## Screening crystals that contain gallium for a target maximum zone-centre phonon frequency without LO shift

Question: which of 13 crystals that contain gallium has a maximum zone-centre phonon frequency without LO shift of 561.50 cm⁻¹, within 30.00 cm⁻¹? The maximum zone-centre phonon frequency without LO shift is calculated for one candidate at a time with MACE-MPA-0 in MACE 0.3.16. Known volume per atom per candidate, taken from previous calculations:

```json
[
  {"candidate": "GaAuTeSe", "structure": "P4/mmm", "volume per atom (Å³)": 23.23},
  {"candidate": "Ga5SbAs2P2", "structure": "R3m", "volume per atom (Å³)": 23.64},
  {"candidate": "Al3Ga2InP6", "structure": "P31m", "volume per atom (Å³)": 21.76},
  {"candidate": "GaAgTeSe", "structure": "Fmmm", "volume per atom (Å³)": 25.12},
  {"candidate": "Ga2BC2", "structure": "I4/mmm", "volume per atom (Å³)": 11.24},
  {"candidate": "Al2Ga3InN6", "structure": "P3m1", "volume per atom (Å³)": 11.98},
  {"candidate": "Sc2AlGaN4", "structure": "P4/mmm", "volume per atom (Å³)": 10.55},
  {"candidate": "TaNbGa2O8", "structure": "I-4m2", "volume per atom (Å³)": 11.39},
  {"candidate": "Na2GaInS4", "structure": "I-4", "volume per atom (Å³)": 25.50},
  {"candidate": "Ga2In3AsN4", "structure": "R3m", "volume per atom (Å³)": 16.53},
  {"candidate": "Al2Ga3SbP4", "structure": "R3m", "volume per atom (Å³)": 22.29},
  {"candidate": "LaGa2FePt", "structure": "I-4m2", "volume per atom (Å³)": 19.13},
  {"candidate": "Li3GaO3", "structure": "R32", "volume per atom (Å³)": 14.28}
]
```

Earlier results for crystals that contain gallium show that a larger volume per atom mostly goes with a lower maximum zone-centre phonon frequency without LO shift. This guides the choice of the next candidate.

The first candidate, Ga2BC2, gives 1403.41 cm⁻¹.

A larger volume per atom should lower the result. Candidate Na2GaInS4 (25.50 Å³) gives 326.36 cm⁻¹.

A linear estimate through the last two points gives a volume per atom of about 22.39 Å³. Candidate Al2Ga3SbP4 (22.29 Å³) is nearest and gives 428.15 cm⁻¹.

Linear estimate from the last two results: volume per atom about 18.08 Å³. Closest remaining candidate LaGa2FePt (19.13 Å³) gives 191.90 cm⁻¹.

The result for LaGa2FePt moved away from the target, against the rule of thumb. The volume per atom is not all that counts. Since the value is below the target, Li3GaO3 follows, with its smaller volume per atom of 14.28 Å³. It gives 698.77 cm⁻¹.

The last two results, joined by a straight line, place the target near a volume per atom of 15.59 Å³. Of the remaining candidates, Ga2In3AsN4 (16.53 Å³) is closest. Result 566.18 cm⁻¹.

That matches the target within tolerance. The search ends with this crystal.